A search over the pressure for the density of WMoS2O2 (P-6m2)

The aim of this search is to find the pressure at which the density of WMoS2O2 (P-6m2) reaches 7.82 g/cm³, within 0.03 g/cm³. The question is answered with PBE+D3(BJ) calculations in the unnamed plane-wave code. Only the settings 0, 2, 4 and 6 GPa are available for the runs.

At 0 GPa, the first run gives a value of 7.26 g/cm³.

So far the value is too low. Since pressure raises the density, the next setting should lie on the side that corrects this, and 4 GPa was chosen. It gave 7.67 g/cm³.

The last two runs define a straight line that crosses the target at about 5.5 GPa. Of the available settings, 6 GPa is closest, and it yields 7.82 g/cm³.

This is close enough to the target to end the search, which took three runs in total.